Biaxial strain in its plane and the maximum zone-centre phonon frequency without LO shift of WS2 (single layer)

At which biaxial strain in its plane does the maximum zone-centre phonon frequency without LO shift of WS2 (single layer) reach 426 cm⁻¹, within 1 cm⁻¹? Calculations with r2SCAN in GPAW 26.7.0 answer this. The available settings are 0, +1, +2 and +3 %. No others can be used.

First, a run at +1 %. It gives 431 cm⁻¹. This is too high. One run does not show which way to go. So a second run is made at +3 %. It gives 420 cm⁻¹. By a linear estimate from the last two runs, the target lies near +1.9 %. The closest setting is +2 %. Its result is 425 cm⁻¹. This is within the tolerance, and the search ends.